We search 12 crystals that contain indium for a formation energy of -1.0099 eV/atom, allowing a deviation of 0.0400 eV/atom. The calculations, one candidate at a time, use LDA in SIESTA 5.4.2. The following table shows the volume per atom for each candidate, as obtained in earlier calculations.

```
candidate,volume per atom (Å³)
Sr2VInO6 (Fm-3m),12.3
GaInTe2 (P6_3mc),31.2
InCuAgPd3 (P3m1),14.7
Li5In4 (P-3m1),18.0
LiInSe2 (Pna2_1),25.1
InTlS2 (P6_3/mmc),22.9
InGeBiTe4 (I-4m2),30.7
AlGaIn3As5 (R3m),25.7
InBN2 (R3),12.0
AlInSbAs (P3m1),28.2
Al2GaInN4 (P2/m),9.6
In4Sb3P (P-43m),31.5
```

For crystals that contain indium, earlier results suggest that a larger volume per atom mostly goes with a higher formation energy. This trend helps us decide which candidate to try next.

As a first candidate we take InCuAgPd3, which gives -0.2591 eV/atom. Too high. A crystal with a smaller volume per atom should bring us closer, so we try Al2GaInN4 with 9.6 Å³, which gives -0.9952 eV/atom. This is the crystal we wanted, found after two runs.